Here is the search for a maximum zone-centre phonon frequency without LO shift of 651 cm⁻¹, within 9 cm⁻¹, among 15 crystals that contain palladium. Each candidate was calculated in turn with MACE-MPA-0 in MACE 0.3.16. Here is the mean nearest-neighbour distance for each candidate, taken from earlier calculations:

```
candidate    structure  mean nearest-neighbour distance (Å)
Au6PdPt         P4/mmm                                2.905
NiPdPt            P3m1                                2.619
Ni5Pd3          I4/mmm                                2.606
MnFe2Pd          P-6m2                                2.522
Co4PdPt5          P4/m                                2.605
Fe2Ni2PdPt3       Pmm2                                2.637
Co2PdPt         P2_1/m                                2.582
Ag5Pd4Sn3         P3m1                                2.802
NiPdRu2Si4          Pm                                2.399
NiPd3Pt2Ge3         Pm                                2.465
CoPdSi2         P2_1/m                                2.316
Li2InPd          F-43m                                2.783
Fe2Ni9Pd          Cmmm                                2.486
Fe2Pd3Pt3         P4mm                                2.753
Sc2PdSnO6        P-6m2                                2.057
```

For crystals that contain palladium, previous results suggest that the mean nearest-neighbour distance and the maximum zone-centre phonon frequency without LO shift mostly move in opposite directions. Candidates with a larger mean nearest-neighbour distance should therefore have a lower maximum zone-centre phonon frequency without LO shift, and I chose on that basis.

I started with Au6PdPt, which gave 148 cm⁻¹. To bring the value up, I chose Sc2PdSnO6, with a smaller mean nearest-neighbour distance of 2.057 Å, and it gave 646 cm⁻¹. Since this is within the tolerance, this crystal is the answer, found after two runs.